## Which of the crystals of four elements has the band gap we need

To find a crystal with a band gap of 1.0 eV (within 0.1 eV) among 12 crystals of four elements, I ran PBE calculations in Quantum ESPRESSO, one candidate after another. For guidance, the table below gives the known mean atomic mass of each candidate.

| candidate | structure | mean atomic mass (u) |
|---|---|---|
| BaSrMn2O6 | P-6m2 | 43.08 |
| BaTiAl2O6 | R32 | 33.52 |
| NaMgBO3 | C2/c | 17.68 |
| SrCo2AsP | Pmmn | 62.28 |
| Cs2Sc2SO3 | R-3m | 54.47 |
| Y4Br3ClO4 | I4mm | 57.90 |
| BaCaZr2O6 | P4mm | 45.59 |
| GaIn5As3P3 | P31m | 80.13 |
| Al2CuPtRu2 | P4/mmm | 85.79 |
| ScAl2GaO6 | Cm | 26.46 |
| Ni3PdSiGe | P2_1/m | 63.87 |
| Zn7HgSe4S4 | Pm | 68.90 |

Earlier results for crystals of four elements show that those with a higher mean atomic mass mostly have a smaller band gap, and I used that to guide the choice.

First up was NaMgBO3, at 3.6 eV. That is too high, so the next candidate had a higher mean atomic mass: BaCaZr2O6, at 45.59 u. It gave 3.0 eV. Being above the target, this pointed towards a higher mean atomic mass, so I took Zn7HgSe4S4 next, with a mean atomic mass of 68.90 u, and got 1.0 eV. This crystal fits the target, so no further candidates needed checking.